## TaMnAlRu (F-43m): finding the biaxial strain in the (001) plane that gives a chosen density

Which biaxial strain in the (001) plane brings the density of TaMnAlRu (F-43m) to 10.67 g/cm³, within 0.01 g/cm³? Calculations with PBE, carried out in SIESTA, settle this. Calculations can be run only at the settings -1.5, -1, -0.5 and 0 %.

A first calculation at 0 % gives 10.62 g/cm³. At this stage the value is too low. Because stretching a crystal usually lowers its density, the search moves to −1 %. The result is 10.72 g/cm³.

The last two runs define a straight line. It meets the target at roughly −0.50 %, so the next run is at −0.5 %. The value is 10.67 g/cm³. This meets the target of 10.67 g/cm³ within the tolerance. The search stops after three runs.